This section looks for a crystal among 15 crystals of three elements whose minimum direct gap is 3.317 eV, give or take 0.100 eV. Candidates are calculated one by one with PBEsol+SOC in GPAW. The crystal structures had been relaxed beforehand with r2SCAN.

For guidance, the table below gives the known mean atomic mass of every candidate.

| candidate | mean atomic mass (u) |
|---|---|
| NaNbO3 (cubic perovskite) | 33 |
| BaTiF6 (R-3m) | 37 |
| Al8As5P3 (Amm2) | 43 |
| K3BrO (Pm-3m) | 43 |
| MgGeN2 (I-42d) | 31 |
| GaCuO2 (P6_3/mmc) | 41 |
| YGaN2 (P3m1) | 47 |
| SrCa2Te3 (P-3m1) | 92 |
| NaLi3H4 (Pmmm) | 6 |
| BeGeN2 (I-42d) | 27 |
| Sc3InN4 (Cmmm) | 38 |
| NaMgAs (P4/nmm) | 41 |
| GaAlN2 (P3m1) | 31 |
| CsBaH3 (cubic perovskite) | 55 |
| TiSn3S8 (R-3m) | 55 |

The choice is guided by earlier results for crystals of three elements: those whose mean atomic mass is higher mostly have a minimum direct gap that is smaller.

Our first calculation, for CsBaH3, yields 1.859 eV.

With the result below the target, we try NaNbO3, whose mean atomic mass of 33 u is lower. Its result is 2.276 eV.

The last result is too low, which points to a crystal with a lower mean atomic mass. For BeGeN2, with 27 u, we get 3.175 eV.

Since the result is below the target, the next candidate should have a lower mean atomic mass. We pick NaLi3H4 (6 u), which gives 3.280 eV.

That makes it the crystal the search was after, and it ends after four runs.